### Crystals of space group I-4 screened for a wanted minimum direct gap

This section identifies which of 14 crystals of space group I-4 has a minimum direct gap of 2.6 eV, within 0.2 eV. We calculated candidates one by one with LDA in Quantum ESPRESSO 7.5. Structural relaxation had been done with r2SCAN before these calculations. The table lists the mean atomic mass of each candidate, which was already known.

| candidate | mean atomic mass (u) |
|---|---|
| AlGaAu2S4 | 77.36 |
| KLaZrHfO6 | 54.37 |
| BeTeO4 | 33.43 |
| KLaZrTiO6 | 41.31 |
| Al2CdSe4 | 68.89 |
| Hg2GeSe4 | 112.81 |
| BaCaZrHfO6 | 54.31 |
| AlGaCu2S4 | 44.00 |
| YAlGa2N4 | 38.92 |
| AlGaAg2S4 | 55.09 |
| SiGeSn2O8 | 38.84 |
| Hf2SiGeO8 | 48.81 |
| AlGaAg2Te4 | 102.86 |
| LiGeBO4 | 22.05 |

We guided the choice by a trend seen in earlier results for crystals of space group I-4. Those with a higher mean atomic mass mostly show a smaller minimum direct gap.

Al2CdSe4 was calculated first. It gives 1.9 eV. The value is too low. The next candidate, AlGaAg2S4, has a lower mean atomic mass of 55.09 u and gives 1.3 eV. For AlGaAg2S4, the value went the wrong way. The mean atomic mass alone does not decide the result. To raise the result, we chose BeTeO4, whose mean atomic mass is lower (33.43 u). This gives 3.1 eV. A linear estimate places the target near a mean atomic mass of 39.45 u. The closest remaining candidate is YAlGa2N4, with 38.92 u, which gives 2.5 eV. Its value matches 2.6 eV within the tolerance, so this crystal is the one we looked for.